# Finding the biaxial strain in the (001) plane at which VClO (Pmmn) reaches a given band gap

Calculations with HSE06+D3(BJ) in the unnamed code are used to find a biaxial strain in the (001) plane for VClO (Pmmn). At that setting, the band gap should equal 2.45 eV within 0.01 eV. The crystal structures had been relaxed beforehand with r2SCAN+D3(BJ). Runs are possible at 0, +0.75, +1.5 and +2.25 %, and at no other setting.

At 0 %, the starting point, the value is 2.40 eV. The value from the first run is too low. That run used the outermost setting, so nothing lies further in that direction. We therefore turn to +1.5 %, and obtain 2.47 eV. The last two runs define a straight line. It meets the target at roughly +1.07 %. The closest setting available is +0.75 %, with a result of 2.45 eV. This lies within the tolerance of the target, so the search ends.